# Adjusting the pressure to reach a target lattice parameter c in Sr2Zr2Se5O (Amm2)

The task is to find the pressure at which Sr2Zr2Se5O (Amm2) has a lattice parameter c of 11.9019 Å, within 0.0700 Å. For this, calculations are made with PBE in VASP 6.6.1. The choice of settings is limited, since a run can be set up only at 0, 1.5, 3 and 4.5 GPa.

To begin with, a calculation is made at 0 GPa. It gives 12.1115 Å.

The result obtained so far is too high. This can be corrected by using the fact that pressure usually shortens the lattice parameters. On that basis 3 GPa is chosen, giving 11.5503 Å.

A straight line through the last two runs reaches the target at about 1.1 GPa. The nearest setting available is 1.5 GPa, where 11.7406 Å is obtained.

The search ends here without success. Between 0 GPa and 1.5 GPa there is no further setting, and the target of 11.9019 Å is passed somewhere between their results, yet both lie outside the tolerance. 1.5 GPa gives the nearest value, 11.7406 Å. Interpolating linearly, about 0.8 GPa would be needed.